Search over biaxial strain in the (110) plane for a target mean nearest-neighbour distance in HfTi2Si2 (I4/mmm)

The aim here is to find the biaxial strain in the (110) plane at which the mean nearest-neighbour distance of HfTi2Si2 (I4/mmm) reaches 2.5308 Å within 0.0020 Å, using PET-OMat-S calculations in UPET. Runs are available at -2.4, -1.2, 0, +1.2 and +2.4 % and at no other settings, which means the setting in question can only be one of these.

The initial run is made at +2.4 % and gives 2.5479 Å. It is known that stretching a crystal usually moves its atoms apart. With the current value too high, this pointed the search toward 0 %, and the run there gave 2.5242 Å.

From a straight line through the last two runs, the target should be reached at about +0.7 %. The next run is therefore made at +1.2 %, the nearest setting available, and gives 2.5362 Å. The search ended without a setting inside the tolerance. Between the neighbouring settings 0 % and +1.2 %, the results bracket 2.5308 Å, yet both miss it by too much. The closest is +1.2 % with 2.5362 Å, while linear interpolation places the target near +0.7 %.